Target: a uniaxial stress of -3.443 GPa for Si3GeSnC3 (P3m1), to within 0.300 GPa, by varying the strain along [11-20] under uniaxial stress. Calculations were done with GFN1-xTB in tblite 0.8.0. Calculations can only be run at the following settings: -1.6, -0.8, +0.8 and +1.6 %.

We started at +0.8 %, which gives 1.615 GPa. The current value is too high. As more stretching needs more tensile stress, -0.8 % is the sensible next step, and it gives -1.679 GPa. A straight line through the last two runs reaches the target at about -1.66 %. The nearest available setting is -1.6 %, which gives -3.271 GPa. That falls within the tolerance, which ends the search after three runs.